Search over strain along [0001] under uniaxial stress for MgCo7O8 (P3m1). Target volume per atom: 11.842 Å³ ± 0.004 Å³. Method PBE, program VASP. The grid of settings is fixed at -0.75, 0, +0.75 and +1.5 %, so every run has to use one of these.

First run at -0.75 % gives 11.811 Å³. As stretching a crystal usually gives it more volume, a value that is too low calls for a step toward 0 %. That run gives 11.841 Å³. Close enough to the target of 11.842 Å³. Search finished.